The aim is to find which of 16 crystals that contain barium has a transverse speed of sound of 2.09 km/s to within 0.09 km/s. Candidates are taken one at a time and calculated with PBE in VASP 6.6.1. We start from the known mean atomic mass of each candidate, listed here.

```json
[
  {"candidate": "Ba2SrHf3O9", "structure": "P4/mmm", "mean atomic mass (u)": 69},
  {"candidate": "BaCu2Se2", "structure": "I4/mmm", "mean atomic mass (u)": 84},
  {"candidate": "BaSrHf2O6", "structure": "Fm-3m", "mean atomic mass (u)": 68},
  {"candidate": "BaRuO3", "structure": "cubic perovskite", "mean atomic mass (u)": 57},
  {"candidate": "Ba2ZrSnO6", "structure": "P4/mmm", "mean atomic mass (u)": 58},
  {"candidate": "BaTiO3", "structure": "R3m", "mean atomic mass (u)": 47},
  {"candidate": "Ba2TiNbO6", "structure": "P4/mmm", "mean atomic mass (u)": 51},
  {"candidate": "Ba2GdSbO6", "structure": "Fm-3m", "mean atomic mass (u)": 65},
  {"candidate": "KBa4P3O", "structure": "I4/mcm", "mean atomic mass (u)": 77},
  {"candidate": "BaCd2As2", "structure": "P-3m1", "mean atomic mass (u)": 102},
  {"candidate": "Ba3CdO4", "structure": "Pm-3m", "mean atomic mass (u)": 74},
  {"candidate": "BaAgBi", "structure": "P6_3/mmc", "mean atomic mass (u)": 151},
  {"candidate": "BaBe3O4", "structure": "P-62c", "mean atomic mass (u)": 29},
  {"candidate": "BaAg2Se2", "structure": "I4/mmm", "mean atomic mass (u)": 102},
  {"candidate": "BaMg2Sb2", "structure": "P-3m1", "mean atomic mass (u)": 86},
  {"candidate": "BaLaGaO4", "structure": "I4mm", "mean atomic mass (u)": 59}
]
```

In crystals that contain barium, as earlier results show, the transverse speed of sound mostly decreases as the mean atomic mass becomes higher. This served as our guide in the search.

The search begins with Ba2ZrSnO6. Its transverse speed of sound is 3.72 km/s. The result is above the target. We therefore pick BaCd2As2, whose mean atomic mass is higher at 102 u, and obtain 2.09 km/s. That matches the target of 2.09 km/s, and the search stops after two runs.